**Finding the strain along [100] under uniaxial stress that gives VNi2 (Immm) its wanted uniaxial stress**

Calculations with PET-OMAD-S in UPET 0.3.1 tell us at which strain along [100] under uniaxial stress the uniaxial stress of VNi2 (Immm) equals -2.274 GPa within 0.400 GPa. Only the settings -2, -1, +1 and +2 % are available for a run, and the search stays within them.

The search begins at +1 %, which gives 2.035 GPa.

At this point the value is too high. The next run uses -1 %, because more stretching needs more tensile stress, and it gives -2.406 GPa.

With this value inside the tolerance, no further run is needed.

An interpolation between the runs places exactly -2.274 GPa at about -0.94 %.